The question was which of 13 crystals that contain indium had a longitudinal speed of sound of 3.1 km/s, within 0.1 km/s. We calculated the longitudinal speed of sound one candidate at a time, with PET-OMat-S in UPET. The table shows the mean nearest-neighbour distance of the candidates, as found in earlier calculations.

```
candidate     structure  mean nearest-neighbour distance (Å)
AlGa4InAs3P3         P1                                 2.43
AlGaIn2AsP3        Pmm2                                 2.46
In4SbP3              Cm                                 2.61
Nb15In            Pm-3m                                 2.85
YInN2              P3m1                                 2.21
GaIn2N3              Cm                                 2.06
In6FeOs          Pmn2_1                                 2.66
Al5GaIn2As8        Imm2                                 2.50
YScIn2N4           P4mm                                 2.27
InCuAu2            Pmmm                                 2.88
Cr6InSi            Pm-3                                 2.21
InS           rock salt                                 2.85
Al2In4Sb3As3       P3m1                                 2.66
```

We relied on a trend seen in crystals that contain indium. Where the mean nearest-neighbour distance was larger, the longitudinal speed of sound was mostly lower. The next candidate was picked on that basis. First came In6FeOs. Its longitudinal speed of sound was 4.0 km/s. The result was above the target. We chose Nb15In, whose mean nearest-neighbour distance was larger at 2.85 Å. It gave 4.7 km/s. The result for Nb15In moved away from the target. This went against the rule of thumb. So mean nearest-neighbour distance was not all that counted. The search went on. A larger mean nearest-neighbour distance should lower the result, so we calculate InCuAu2, with 2.88 Å, and find 3.1 km/s. That was within the tolerance, so this crystal was the one sought. No more crystals were tried.